## Search over biaxial strain in the (001) plane for a prescribed minimum direct gap of Si2N2O (Cmc2_1)

Objective: find the biaxial strain in the (001) plane at which the minimum direct gap of Si2N2O (Cmc2_1) reaches 7.27 eV within 0.03 eV. Each run is a G0W0@PBE calculation in VASP. The geometries are those obtained from an earlier relaxation with PBEsol. Runs are available only at the following settings: -3, -2, -1 and 0 %.

At −2 %, the calculated value is 7.45 eV.

The value is too high, and the direction of change is not yet known. A second run at 0 % gives 7.09 eV.

A straight line through the last two runs reaches the target at about −1.0 %. The nearest available setting is −1 %, which gives 7.27 eV.

The search is terminated: the tolerance is satisfied after three runs.